Using SIESTA 5.4.2 and WC, the elastic constant C12 of 10 crystals that contain aluminium is calculated candidate by candidate until one reaches 31.7 GPa within 0.9 GPa. For each candidate, the volume per atom from earlier calculations is listed here.

| candidate | volume per atom (Å³) |
|---|---|
| Al2AsP (R3m) | 22.0 |
| Al2SbAs (R3m) | 26.3 |
| Al2NiAg (R-3m) | 14.3 |
| InAlSb2 (I-42d) | 32.0 |
| AlGaBi2 (P3m1) | 32.5 |
| AlSb (Pa-3) | 26.9 |
| Al2In (CdI2 type) | 19.8 |
| AlAgTe2 (I-42d) | 30.1 |
| Al2SbAs (P3m1) | 26.4 |
| AlAs (zinc blende) | 23.3 |

For crystals that contain aluminium, a larger volume per atom mostly goes with a lower elastic constant C12, as earlier results show. We use this to choose. A first calculation on AlAgTe2 returns 48.7 GPa. Too high, then. Next is AlGaBi2, whose volume per atom of 32.5 Å³ is larger, and it yields 31.5 GPa. With this crystal the search ends after two runs.